## Matching a target uniaxial stress in Ge3SnO8 (Immm) by varying the strain along [010] under uniaxial stress

Which strain along [010] under uniaxial stress gives Ge3SnO8 (Immm) a uniaxial stress of −4.814 GPa, within 1.000 GPa? To find out, we ran rigid-ion Morse calculations in LAMMPS at several settings. The available settings for this search are -2.4, -1.2, +1.2 and +2.4 %, so the answer has to be taken from these alone.

A first calculation at +1.2 % gives a value of 4.591 GPa. With the value too high, the choice of the next setting follows from the fact that more stretching needs more tensile stress. Accordingly, −2.4 % is tried next, and it yields −10.589 GPa.

A straight line through the last two runs reaches the target at about −1.0 %. The nearest available setting is −1.2 %, which gives −5.058 GPa. Since this matches the target of −4.814 GPa within the tolerance, no further runs are needed.